# How to pick, from crystals of space group R-3c, a crystal with a given minimum direct gap

In this example we have 10 crystals of space group R-3c and want to find one whose minimum direct gap is 11.0 eV, within 0.2 eV. The minimum direct gap is calculated for one candidate at a time, using PBE0@PBE in GPAW. The structures used here were not relaxed with the same method but had been relaxed beforehand with PBEsol. Before calculating anything, we collect the known mean atomic mass of every candidate in a table.

| candidate | mean atomic mass (u) |
|---|---|
| AlF3 | 21.0 |
| Rh2O3 | 50.8 |
| CdSe3C | 72.3 |
| ZnCO3 | 25.1 |
| Al2Se3 | 58.2 |
| AlInO3 | 38.0 |
| LiTaO3 | 47.2 |
| LuBO3 | 46.8 |
| Ga2O3 | 37.5 |
| AlGaO3 | 28.9 |

We can let earlier results guide the search. Among crystals of space group R-3c, those with a higher mean atomic mass have mostly shown a smaller minimum direct gap. For AlGaO3, the first candidate, the result is 5.5 eV. This is too low, so we next try a crystal with a lower mean atomic mass: AlF3, whose mean atomic mass is 21.0 u. It gives 11.1 eV. With this result we have found the crystal we were after, and no further calculations are needed. In total, the search for 11.0 eV took two runs.